## Finding the biaxial strain in the (0001) plane that gives NbGeC2 (P3m1) a target mean nearest-neighbour distance

We want to find the biaxial strain in the (0001) plane at which NbGeC2 (P3m1) has a mean nearest-neighbour distance of 2.0058 Å, to within 0.0010 Å, using r2SCAN in VASP. The settings open to us are -2, -1, 0, +1 and +2 %, and no runs are possible in between.

The first run, at +2 %, gives 2.0342 Å. Our current value is too high. Physics points the way here: stretching a crystal usually moves its atoms apart. Following that, we moved to +1 % and obtained 2.0301 Å. The change was in the right direction but not large enough, so the next run at 0 % goes further and gives 2.0248 Å. The last step went the right way but not far enough, so the next run goes further, to −2 %. It gives 2.0060 Å. The result is within the tolerance, which completes the search after four runs.